At which pressure does the minimum direct gap of CaS (rock salt) reach 3.08 eV, within 0.01 eV? To answer this I ran calculations with PBE in Elk. For the structures themselves, I relied on an earlier relaxation with PBEsol. Please keep in mind that the runs are restricted to 0, 1, 2 and 4 GPa.

The first run, at 0 GPa, gave 3.11 eV. With the extreme setting of the first run giving too high a result, every remaining candidate lay on a single side of it. Of these, 1 GPa was tried next, and the calculation returned 3.08 eV. As this is within the tolerance, no further runs were needed. The search took two runs in total.